Target: density of states near the Fermi level equal to 0.213 states/eV per atom within 0.030 states/eV per atom, among 14 crystals of two elements. Method r2SCAN+SOC, code unnamed, one candidate per run. The input structures are PBEsol-relaxed.

Candidates with their known mean atomic mass:

| candidate | mean atomic mass (u) |
|---|---|
| AuSn2 (fluorite) | 144.8 |
| WO2 (rutile) | 71.9 |
| Al2Sn (P6_222) | 57.6 |
| ZrHf (WC type) | 134.9 |
| RhGe (Pnma) | 87.8 |
| SiGe (I-4m2) | 50.4 |
| YC2 (P6/mmm) | 37.6 |
| TiW (Cmmm) | 115.9 |
| LuH2 (fluorite) | 59.0 |
| WSi2 (I4/mmm) | 80.0 |
| ZrHf3 (Pmm2) | 156.7 |
| TiPt (Pmma) | 121.5 |
| YGa2 (P6/mmm) | 76.1 |
| TaC (WC type) | 96.5 |

The choice is guided by earlier results for crystals of two elements, where a higher mean atomic mass mostly came with a higher density of states near the Fermi level. The calculated density of states near the Fermi level of RhGe, the first candidate, is 0.413 states/eV per atom. Above target, so the next candidate has a lower mean atomic mass: LuH2 at 59.0 u. It gives 0.179 states/eV per atom. That is below target. Next is YGa2, with a higher mean atomic mass of 76.1 u. Result: 0.364 states/eV per atom. Too high, so next a crystal with a lower mean atomic mass: WO2 (71.9 u), which gives 0.229 states/eV per atom. That is close enough to 0.213 states/eV per atom to be within the tolerance, so this crystal is the one sought.